### Search for the biaxial strain in the (0001) plane at which ZnSe (wurtzite) reaches a target band gap

The target is a band gap of 1.118 eV for ZnSe (wurtzite), with an accepted deviation of 0.020 eV. The required biaxial strain in the (0001) plane is found from a series of PBE calculations in VASP 6.6.1. Runs are restricted to the settings -1, 0, +1 and +2 %.

The first run is made at 0 % and gives 1.182 eV. Because a single run gives no indication of how the setting should be changed to lower the value, a second run is performed at +2 %. The result is 1.065 eV. The last two runs are joined by a straight line, which meets the target at roughly +1.1 %. A run at +1 %, the nearest available setting, yields 1.157 eV. The search ends without a match. Between +1 % and +2 %, which are neighbours among the available settings, the target of 1.118 eV is crossed, yet both results fall outside the tolerance. +1 % comes closest, giving 1.157 eV. Linear interpolation places the target at about +1.4 %.